The question is which of 13 point defects in crystals that contain bismuth has a change in volume per atom of -1.3 %, within 0.2 %. The change in volume per atom is calculated for one candidate at a time with PBE+D3(BJ) in GPAW. The table below lists the distance to the site's neighbours of each candidate, as known from earlier calculations.

| candidate | crystal structure | defect | mean distance to neighbours (Å) |
|---|---|---|---|
| BiSe | P-3m1 | Pb-doped, cell of 36 atoms | 3.04 |
| Bi3Te2Se | P3m1 | 25% S | 2.82 |
| Bi2Te2Se | P2/m | 25% I | 3.37 |
| CuBiSCl2 | Cmcm | 25% Br | 2.92 |
| YBiTe3 | R3m | 8.33% I, +0.8% biaxial strain in the (0001) plane | 3.36 |
| BiAsTe2Se | R3m | 14.3% P | 2.81 |
| Bi2TeSe2 | R-3m | 14.3% As | 3.04 |
| BiTeCl | P6_3mc | Se-doped, cell of 24 atoms | 2.95 |
| Bi3Te2S | P-3m1 | 25% B | 2.51 |
| BiTe | P-3m1 | Sn-doped, cell of 36 atoms | 3.13 |
| Bi2Sb2Se3S3 | R3m | Cl-doped, cell of 30 atoms | 3.09 |
| BiSb3Te4Se2 | Cm | Pb-doped, cell of 30 atoms | 3.15 |
| Bi4Te3S3 | R3m | Cl-doped, cell of 30 atoms | 3.10 |

Among point defects in crystals that contain bismuth, the earlier results show a trend: a larger distance to the site's neighbours mostly comes with a larger change in volume per atom. This tells us where to look.

The first candidate, YBiTe3 with 8.33% I, gives 0.7 %. The value is above the target. A crystal with a smaller distance to the site's neighbours is needed, so I took Sn-doped BiTe (distance to the site's neighbours of 3.13 Å), and it gives -0.3 %. Fitting a straight line to the last two results suggests a distance to the site's neighbours of about 2.90 Å. Among the remaining candidates, CuBiSCl2 with 25% Br (2.92 Å) is nearest, and it gives 5.3 %. For CuBiSCl2 with 25% Br the result moved away from the target, which shows that the distance to the site's neighbours alone is not a reliable guide. Since the result is too high, I moved to a crystal with a smaller distance to the site's neighbours, namely Bi3Te2S with 25% B (2.51 Å), which gives -1.8 %. The value is below the target. A crystal with a larger distance to the site's neighbours is needed, so I took BiAsTe2Se with 14.3% P (distance to the site's neighbours of 2.81 Å), and it gives -1.2 %. That is within tolerance, so this crystal is the answer to the search.